Among crystals that contain indium: finding a crystal with a given minimum direct gap

The question was which of 11 crystals that contain indium had a minimum direct gap of 0.982 eV, within 0.090 eV. We calculated the minimum direct gap one candidate at a time, with PBEsol in ABINIT 10.8.3. We started from earlier results. The table gives the mean nearest-neighbour distance for each candidate.

| candidate | mean nearest-neighbour distance (Å) |
|---|---|
| AlInP2 (P3m1) | 2.4119 |
| AlInO3 (R-3) | 1.9379 |
| GaInAsP (Pmm2) | 2.4502 |
| Ba2NbInO6 (Fm-3m) | 2.1905 |
| InAlSb2 (F-43m) | 2.7125 |
| YGa2InO6 (R3) | 2.0354 |
| Al2InN3 (P3m1) | 1.9256 |
| AlIn3P4 (R3m) | 2.4726 |
| Sc2GaInO6 (P-3m1) | 2.0581 |
| ScInO3 (P6_3/mmc) | 2.0783 |
| Sc2GaInN4 (P3m1) | 2.0433 |

For crystals that contain indium, earlier data linked mean nearest-neighbour distance and minimum direct gap. A larger mean nearest-neighbour distance mostly came with a smaller minimum direct gap. That guided which candidate we tried. The search began with InAlSb2, which gave 0.461 eV. Too low. The next candidate needed a smaller mean nearest-neighbour distance. AlIn3P4 had 2.4726 Å and gave 0.981 eV. The crystal matched the target. We stopped here.